# Matching a required elastic constant C44 within crystals that contain beryllium

The task is to identify which of 8 crystals that contain beryllium reaches an elastic constant C44 of 161 GPa within 6 GPa. Calculations with PBEsol in VASP treat one candidate at a time.

Earlier calculations give the volume per atom of each candidate, listed in the following table.

```
candidate           volume per atom (Å³)
BeCd2SeS2 (P3m1)                    22.1
Mg2BeCd2Te5 (R3m)                   31.4
Zn3BeSeS3 (P3m1)                    18.7
BaBe2As2 (I4/mmm)                   19.2
Ta3Be2 (P4/mbm)                     13.8
CrBe2Co (Heusler)                    9.3
BeO (rock salt)                      5.9
Be3Ni (Cu3Au type)                   8.3
```

Among crystals that contain beryllium, a larger volume per atom mostly goes with a smaller value of elastic constant C44, according to earlier results. The search makes use of this.

Starting with BaBe2As2, the elastic constant C44 is found to be 39 GPa.

The result lies below the target. The search therefore moves to CrBe2Co, whose volume per atom is smaller at 9.3 Å³, and obtains 147 GPa.

A straight line through the last two results places the target at a volume per atom of about 8.0 Å³. Of the remaining candidates, Be3Ni comes closest with 8.3 Å³, and it gives 162 GPa.

This is the crystal that was looked for, and the search ends.